**Finding a crystal with a chosen band gap among crystals of space group Cm that contain nitrogen**

Calculations with MS2 in VASP are used to find which of 12 crystals of space group Cm that contain nitrogen reaches a band gap of 0.944 eV, within 0.070 eV. We go through the candidates one by one. The atomic positions and cell shapes had already been relaxed with PBEsol. The present calculations start from those structures.

We start from what is known. The following table lists the mean atomic mass of each candidate.

```
candidate     mean atomic mass (u)
Sc2GaIn2N5                      46
Sc2AlIn2N5                      42
Zr3Hf3SiC2N3                    75
WMoN3F3                         47
Al3GaIn2N6                      39
GaInN2                          53
TaW3CN3                         98
B4PN3                           15
AlB3PN3                         17
MoTeN3F3                        40
Al2InN3                         35
Sc2In2BN5                       40
```

In earlier results for crystals of space group Cm that contain nitrogen, crystals with a higher mean atomic mass mostly show a smaller band gap. The choice of candidate follows this trend. We begin with TaW3CN3. Its band gap comes out as 0.000 eV. We are below the target, so the next crystal should have a lower mean atomic mass. Zr3Hf3SiC2N3 fits, with 75 u, and gives 0.000 eV. That is too low, so next we pick a crystal with a lower mean atomic mass: WMoN3F3, at 47 u. It gives 0.000 eV. The result falls short of the target. So we look for a lower mean atomic mass and take AlB3PN3, with 17 u. Its result is 0.962 eV. That is close enough to 0.944 eV, and the search ends with this crystal.